Goal of this search: a transverse strain of −0.4 % for GeSn (wurtzite), with a tolerance of 0.1 %. The setting varied is strain along [0001] under uniaxial stress. Calculations use GFN1-xTB in tblite 0.8.0. Only a limited set of settings is available. It consists of -2.4, -1.2, +1.2 and +2.4 %.

Run one is at −1.2 %. It yields 0.3 %. We know that a crystal that is stretched in one direction usually shrinks across it. The current value is too high. This points to +1.2 % as the next setting. The result is −0.4 %. The result matches −0.4 % within the tolerance. We stop here.